To establish the isotropic strain that gives C (diamond) an energy above the undeformed crystal of 25 meV/atom (tolerance 3 meV/atom), a series of r2SCAN calculations was performed with the unnamed code. Runs are available at +0.5, +1, +1.5, +2, +2.5 and +3 % and at no other settings.

An initial calculation at +0.5 % returned 2 meV/atom. It is known that the energy rises as the crystal is deformed further. With the current value too low, the search moved to +2 %, where the result was 27 meV/atom. The result is within the tolerance, and no further runs were needed. In total the search took two runs.